Using SIESTA with PBE+D3(BJ)+SOC, runs for Li5BiO (F-43m) at different values of pressure are made until the mean nearest-neighbour distance comes within 0.0050 Å of 2.0713 Å. Only 0, 2, 4 and 8 GPa are available as settings for the runs.

The search starts at 8 GPa, which gives 2.0307 Å. Result too low at this point. It is known that pressure usually brings the atoms closer together. Following that, 4 GPa was tried and gave 2.0739 Å. Close enough to 2.0713 Å. Done after two runs. Between the runs, interpolation places the exact target of 2.0713 Å at about 4.24 GPa.